# Which strain along [010] under uniaxial stress gives TiW (Cmmm) the right density

The question here is at which strain along [010] under uniaxial stress the density of TiW (Cmmm) reaches 11.98 g/cm³, within 0.01 g/cm³. We'll answer it with PET-MAD-S 1.6 calculations in UPET. The runs are limited to -3, -1.5, 0, +1.5 and +3 %, with nothing in between.

First try: 0 %, which gives 11.93 g/cm³. The value so far is too low, and we know that stretching a crystal usually lowers its density. That points us to -1.5 %, which gives 11.98 g/cm³. That lands inside the tolerance around the target of 11.98 g/cm³, so we stop.